The search covers 16 crystals that contain carbon. Its aim is a density of 6.84 g/cm³, within 0.30 g/cm³. Each step is one calculation with MACE-MPA-0 in MACE.

The following table lists each candidate with its mean atomic mass.

| candidate | structure | mean atomic mass (u) |
|---|---|---|
| Zr2CN | P4/nmm | 52.1 |
| Si3PbC4 | P3m1 | 42.4 |
| TaNbMoC3 | I4mm | 67.6 |
| Si4GeC5 | I-4 | 24.5 |
| InFe3C | Pm-3m | 58.9 |
| Si2GeC3 | P3m1 | 27.5 |
| Ta4GeSnC4 | Imm2 | 96.3 |
| LaCN2Cl | P2_1/m | 42.9 |
| TaV3C4 | P-6m2 | 47.7 |
| HfMoC2 | P4/mmm | 74.6 |
| BC2N | P222_1 | 12.2 |
| Li2GeC | P6_3/mmc | 24.6 |
| HfNb2CN2 | Immm | 67.4 |
| HfNbC2 | P4/mmm | 73.9 |
| Mo2GeC | P6_3/mmc | 69.1 |
| MgC2 | I4/mmm | 16.1 |

This search draws on earlier results for crystals that contain carbon. In those, the density was mostly higher when the mean atomic mass was higher. The next candidate is chosen accordingly.

The first candidate is HfNbC2. Its density comes out as 10.24 g/cm³. The value is too high. The search moves to a lower mean atomic mass. For LaCN2Cl, with 42.9 u, the result is 4.45 g/cm³. The last two results, joined by a straight line, suggest a mean atomic mass of about 55.7 u. Among those left, InFe3C (58.9 u) is closest, and it gives 8.34 g/cm³. If the last two results are joined by a straight line, the target corresponds to a mean atomic mass of roughly 52.7 u. Among those not yet calculated, Zr2CN (52.1 u) is nearest, and the result is 6.81 g/cm³. This is the crystal sought. The search stops after four runs.